### Finding a wanted maximum zone-centre phonon frequency without LO shift among crystals that contain barium

Among 16 crystals that contain barium, I wanted to find one with a maximum zone-centre phonon frequency without LO shift of 197 cm⁻¹, allowing 20 cm⁻¹. Rather than calculating all of them, I computed the maximum zone-centre phonon frequency without LO shift with PET-MAD-S 1.6 in UPET 0.3.1 for one candidate after another. I begin with the mean nearest-neighbour distance of the candidates, known from earlier calculations and given in the table below.

\begin{tabular}{lrr}
\hline
candidate & structure & mean nearest-neighbour distance (Å) \\
\hline
BaHfZn2 & P4/mmm & 2.963 \\
BaAg4N2 & I4\_1/amd & 2.277 \\
BaPd2CS & P4mm & 2.444 \\
BaSrZr2O6 & P4/mmm & 2.249 \\
BaAu4S6 & R-3m & 2.489 \\
BaSb2 & P6/mmm & 3.258 \\
BaAlGe & P-6m2 & 2.878 \\
Ba3TiSn2O9 & P-3m1 & 2.189 \\
Ba2CaWSe6 & I4/m & 2.703 \\
BaZnGeSb2 & P-6m2 & 2.879 \\
BaRh2AsP & I4mm & 2.576 \\
Ba2Ag2SeC & P-6m2 & 2.750 \\
BaCa2F6 & P-3m1 & 2.364 \\
Ba2AuN & R3m & 2.922 \\
BaHg2TeC & P3m1 & 2.630 \\
BaMgBr2F2 & Cm & 2.324 \\
\hline
\end{tabular}

Among crystals that contain barium, a larger mean nearest-neighbour distance has mostly gone together with a lower maximum zone-centre phonon frequency without LO shift in earlier results, and I let this guide my choice. The search starts with BaAu4S6. Its maximum zone-centre phonon frequency without LO shift is 326 cm⁻¹. Since the value exceeds the target, the next candidate should have a larger mean nearest-neighbour distance. I chose Ba2CaWSe6 (2.703 Å) and obtained 256 cm⁻¹. A linear estimate from the last two results places the target near a mean nearest-neighbour distance of 2.883 Å. The closest remaining candidate is BaZnGeSb2 (2.879 Å), which gives 201 cm⁻¹. The calculation for BaZnGeSb2 gives 201 cm⁻¹, which satisfies the target. I needed three runs in all.